Pressure and the mean nearest-neighbour distance of PdPtGe2 (Pmn2_1)

The aim of this series of runs is to find the pressure at which the mean nearest-neighbour distance of PdPtGe2 (Pmn2_1) reaches 2.5079 Å, within 0.0020 Å. Each run is a PBE calculation in GPAW. Runs can be carried out at 0, 2.5, 5 and 7.5 GPa and at no other settings.

Starting at 5 GPa, the value obtained is 2.4975 Å.

The value so far was too low, and since pressure usually brings the atoms closer together, the search moved to 0 GPa, which gave 2.5122 Å.

According to a linear estimate based on the last two runs, the target is reached at about 1.5 GPa. The nearest available setting is 2.5 GPa, where the result is 2.5046 Å.

Although the target of 2.5079 Å lies between the results of 0 GPa and 2.5 GPa, which are neighbours among the available settings, neither result is within the tolerance, so no setting was found. Of the two, 2.5 GPa is closer, at 2.5046 Å, and a straight line through both results reaches the target near 1.4 GPa.

The table below lists every run described above in the order in which it was carried out.

\begin{tabular}{lr}
\hline
pressure (GPa) & mean nearest-neighbour distance (Å) \\
\hline
5 & 2.4975 \\
0 & 2.5122 \\
2.5 & 2.5046 \\
\hline
\end{tabular}